Finding the share of Nb replaced by Ta that gives HfNb5N6 (C2/m) the wanted density

We want the share of Nb replaced by Ta at which HfNb5N6 (C2/m) has a density of 11.153 g/cm³, within 0.300 g/cm³. The calculations for this are done with SevenNet-0 in SevenNet. We can only run the calculations at the following settings: 0, 40, 60, 80 and 100 %. Values in between are not available.

The first run, at 0 %, gives 9.063 g/cm³. Here is what we know so far: the first run used the end of the range, and its value is too low. The remaining settings all lie on one side of it. Trying 40 % next, we get 11.294 g/cm³.

This result is within the tolerance, and we are done after two runs. For exactly 11.153 g/cm³, interpolation between the runs gives a setting of about 37.5 %.